Calculations with UPET 0.3.1, using PET-MAD-S 1.6, are employed to determine the biaxial strain in the (001) plane at which the mean nearest-neighbour distance of Mg3Ti2O7 (Cmc2_1) equals 1.946 Å to within 0.001 Å. Calculations are, however, available only at -1.2, 0, +1.2 and +2.4 %, so the answer must be drawn from these settings alone.

A first calculation at 0 % produces 1.933 Å. It is known that stretching a crystal usually moves its atoms apart. As the result obtained so far is too low, the search moves accordingly to +1.2 %, where the value is 1.939 Å. Drawing a straight line through the two most recent results, one expects the target at roughly +2.6 %. At +2.4 %, the nearest available setting, the value is 1.947 Å. The result lies within the tolerance, so no further runs are needed.